### Choice of strain along [001] under uniaxial stress for a target mean nearest-neighbour distance in SnSeS (P2/m)

The strain along [001] under uniaxial stress at which the mean nearest-neighbour distance of SnSeS (P2/m) equals 2.6453 Å, to within 0.0005 Å, is found by calculations in the unnamed plane-wave code with PBE+D3(BJ). Only the following settings are available for calculation: 0, +1, +2 and +3 %.

A first calculation at +1 % returns 2.6433 Å. The current result is too low. It is known that stretching a crystal usually moves its atoms apart. The search therefore moves to +3 %, which yields 2.6476 Å.

A straight line through the last two runs reaches the target at about +1.9 %. The nearest available setting is +2 %, which gives 2.6454 Å. The deviation from the target 2.6453 Å is within the tolerance. The search ends here.